**Films that contain nickel screened for a target maximum atomic spin moment**

This entry records the search for a crystal, among 12 films that contain nickel, with a maximum atomic spin moment of 3.0 μB, within 0.1 μB. The maximum atomic spin moment is calculated with PBE in SIESTA 5.4.2, one candidate at a time. All structures used here were previously relaxed with PBEsol.

Earlier calculations provide the density of states near the Fermi level for every candidate, as given in the following table.

```
candidate          crystal structure                    film  DOS within 0.2 eV of the Fermi level (states/eV per atom)
TiNi2W(110)                   P4/mmm                   7.5 Å                                                      1.173
NiAuPd2(110)                       –  8 Å, Au at the surface                                                      1.347
Fe3Ni3Ge2(111)                     –  8 Å, Ni at the surface                                                      1.075
Mn2NiAuSb2(11-20)                R3m                   6.4 Å                                                      0.497
Ni3Au2(10-11)                   R-3m                   9.4 Å                                                      1.366
TlFeNiS2(100)                  I-4m2                   3.7 Å                                                      0.793
CoNiPdPt(110)                   P4mm                   5.6 Å                                                      1.467
Fe2CoNiB2(110)                  Fmm2                   5.3 Å                                                      0.774
Co2NiCu(100)                  I4/mmm                   6.9 Å                                                      1.308
Ni3Pd2(100)                        –  7 Å, Pd at the surface                                                      1.639
NiPd(11-20)                     R-3m                   9.3 Å                                                      1.593
MnGaNi2(100)                  I4/mmm                   7.5 Å                                                      0.736
```

In earlier results for films that contain nickel, those with a higher density of states near the Fermi level have, for the most part, a smaller maximum atomic spin moment. The selection of candidates takes this into account. Fe3Ni3Ge2(111) is taken as the starting candidate, and its maximum atomic spin moment is found to be 2.2 μB. With the value too low, TlFeNiS2(100) is chosen next for its lower density of states near the Fermi level of 0.793 states/eV per atom. The calculation returns 2.3 μB. This lies below the target. With its lower density of states near the Fermi level of 0.497 states/eV per atom, Mn2NiAuSb2(11-20) is calculated next and gives 4.2 μB. The straight line defined by the last two results meets the target at a density of states near the Fermi level of approximately 0.684 states/eV per atom. The next calculation is therefore for MnGaNi2(100), whose density of states near the Fermi level of 0.736 states/eV per atom is the closest available, and it gives 4.0 μB. Too high, so Fe2CoNiB2(110) is tried next, with a higher density of states near the Fermi level of 0.774 states/eV per atom. Its result is 2.8 μB. The search ends here without a match. Judging by the results obtained so far and by the rule that guided the search, the crystal sought should have a density of states near the Fermi level between 0.736 states/eV per atom and 0.774 states/eV per atom, yet none of the candidates not yet computed falls within that interval. The closest value found was that of Fe2CoNiB2(110), at 2.8 μB.